### Minimum direct gap of crystals of three elements: selection of a candidate

Among 12 crystals of three elements, one with a minimum direct gap of 2.518 eV within 0.060 eV is sought. Each candidate is calculated separately using SCAN in VASP. The geometries were taken from earlier relaxations with r2SCAN+rVV10.

For all candidates the mean atomic mass is known in advance. The values are:

| candidate | structure | mean atomic mass (u) |
|---|---|---|
| Ge4TeSe3 | Pm | 81.88 |
| GaBN2 | P-6m2 | 27.14 |
| HfSnS4 | P2/m | 70.91 |
| PtSnS4 | P2/m | 73.67 |
| ZnWO4 | I4_1/a | 52.20 |
| GeSnO2 | P4/nmm | 55.83 |
| Sn2TeSe | Pmn2_1 | 111.00 |
| AlSiTe3 | P-31m | 87.57 |
| Ge2TeSe | Pmn2_1 | 87.96 |
| AlSnTe3 | P-31m | 105.70 |
| WMoSe4 | P-6m2 | 99.28 |
| ZrHfSe4 | P2/m | 97.60 |

Among crystals of three elements, a higher mean atomic mass has mostly gone together with a smaller minimum direct gap in earlier results, and the choice was made accordingly.

The first candidate is AlSiTe3, with a minimum direct gap of 1.533 eV.

Because the result is too low, ZnWO4 is calculated next, as its mean atomic mass of 52.20 u is lower. It gives 2.508 eV.

With this result the search is complete: this crystal is the one required.